## Locating the shear strain between [110] and [001] that yields a desired mean nearest-neighbour distance for TiO2 (rutile)

At which shear strain between [110] and [001] does the mean nearest-neighbour distance of TiO2 (rutile) reach 1.9382 Å, within 0.0006 Å? We answer this with PBEsol calculations in the unnamed code. The accessible settings are restricted to 0, +1.8, +3.6 and +5.4 %.

A first calculation at 0 % returns 1.9421 Å. The first run used a setting at one end of the available range and gave a value above the target, so only settings on one side remain. The next run, at +1.8 %, gives 1.9380 Å. No further adjustment is required, as this result meets the tolerance.